Selection of a crystal with a prescribed change in volume per atom from point defects in crystals that contain mercury

The question considered is which of 16 point defects in crystals that contain mercury reaches a change in volume per atom of 0.709 %, with a tolerance of 0.100 %. The change in volume per atom is computed candidate by candidate, with LDA in CP2K. The table below lists, for each candidate, the distance to the site's neighbours obtained in earlier calculations.

```
candidate	crystal structure	defect	mean distance to neighbours (Å)
CaHgSO	P6_3mc	12.5% F, +1.6% biaxial strain in the (0001) plane	2.500
ZnHg3Se2S2	Pmm2	As-doped, cell of 32 atoms	2.482
ZnHgS2	Cm	Br-doped, cell of 36 atoms	2.787
Zn3Hg3Te5S	P3m1	16.7% Cu	2.566
CdHgTeS	R3m	P-doped, cell of 28 atoms	2.460
Cd3Hg3Se4S2	P3m1	25% Sb	2.782
Na4HgP2	R-3m	Se-doped, cell of 28 atoms	2.520
HgS	zinc blende	Se-doped, cell of 32 atoms	2.617
Zn3HgTe4	Amm2	12.5% Sb	2.612
MgHgS2	R3m	Ga-doped, +1.5% biaxial strain in the (0001) plane, cell of 28 atoms	2.308
Cd3HgTe3S	P3m1	16.7% P	2.547
Cd4Hg2SeS5	P3m1	Al-doped, cell of 36 atoms	2.362
CdHg3Se4	P-42m	Ga-doped, −0.5% biaxial strain in the (001) plane, cell of 32 atoms	2.450
CdHg2Te2Se	P3m1	Br-doped, cell of 24 atoms	2.943
ZnCd5Hg2Se8	Cm	As-doped, cell of 32 atoms	2.543
Cu2HgGeS4	I-42m	Ga-doped, cell of 32 atoms	2.326
```

In earlier results for point defects in crystals that contain mercury, the change in volume per atom was mostly larger when the distance to the site's neighbours was larger. This tendency is used to select among the candidates. As-doped ZnCd5Hg2Se8 is taken first. Its change in volume per atom comes out as −0.269 %. Too low, so the search moves to a larger distance to the site's neighbours. Se-doped HgS, with 2.617 Å, gives 0.773 %. The search therefore ends with this crystal, having required two runs in total.